# Selecting a crystal by Young's modulus from among crystals that contain carbon

Among 9 crystals that contain carbon, we look for one whose Young's modulus lies within 10 GPa of 272 GPa. The calculations use MACE at the MACE-MPA-0 level, one candidate at a time.

Values of volume per atom from earlier calculations are available for all candidates:

```
candidate    structure  volume per atom (Å³)
Si2CSO              Cc                  15.9
TaNb7C8           P2/m                  11.4
CrAlWC          P6_3mc                  12.4
Zr4CN3            Pmmm                  12.4
NaTi2SbC        P4/mmm                  17.0
V2WC3           I4/mmm                   9.6
Hf2Ta3Nb2C7       I4mm                  11.6
Ti2SiC            Pmm2                  13.4
TiWC              P3m1                  12.4
```

Earlier results for crystals that contain carbon show that those with a larger volume per atom mostly have a lower Young's modulus, and this guides the choice of the next candidate.

We begin with Hf2Ta3Nb2C7, which gives 527 GPa.

As the value exceeds the target, a crystal with a larger volume per atom is chosen next. This is Ti2SiC, at 13.4 Å³, and the result is 56 GPa.

Since the value is too low, CrAlWC is tried next because of its smaller volume per atom of 12.4 Å³. Its result is 273 GPa.

With this result inside the tolerance, the crystal sought has been found.